Using VASP with PBEsol, we search for the biaxial strain in the (111) plane at which the volume per atom of Mg3ZnTe4 (P-43m) equals 33.125 Å³ to within 0.080 Å³. Calculations can be run only at the settings 0, +1.5, +3 and +4.5 %.

A first run at +4.5 % gives a value of 33.675 Å³. We know that stretching a crystal usually gives it more volume. With the current value too high, this points to +1.5 % as the next setting, and the run there gives 32.553 Å³. By a linear estimate through the last two runs, the target lies near +3.0 %. The run at +3 %, the nearest available setting, gives 33.111 Å³. With this, the target of 33.125 Å³ is met within the tolerance, and we stop.